**Locating the share of Sn replaced by Si that gives SnO2 (Pbcn) a chosen density**

For SnO2 (Pbcn), the question is which share of Sn replaced by Si gives a density of 6.4 g/cm³, to within 0.1 g/cm³. It is answered with SevenNet-0+D3(BJ) calculations in SevenNet 0.13.0. The available settings are limited to 0, 25, 75 and 100 %.

First run: 5.2 g/cm³ at 75 %. Too low, but a single run cannot show which way to go. A second run at 0 % gives 6.9 g/cm³.

From the last two runs, a linear estimate places the target at roughly 22 %. The run at 25 %, the nearest setting, yields 6.4 g/cm³. This is within the tolerance, so the search ends.